Runs with PBEsol in GPAW 26.7.0 were carried out on AlBPN (P3m1) to find the pressure that gives a lattice parameter a of 3.1132 Å, within 0.0020 Å. Only the settings 0, 2, 4 and 8 GPa are available for the runs.

A first run was made at 0 GPa, giving 3.1590 Å.

With the value so far being too high, the search is moved towards 4 GPa, because pressure usually shortens the lattice parameters. This run gives 3.1356 Å.

Drawing a straight line through the last two results gives about 7.8 GPa for the target. At 8 GPa, the nearest setting available, 3.1141 Å was found.

As the target is reached within the tolerance, the search is stopped. Three runs were made in all.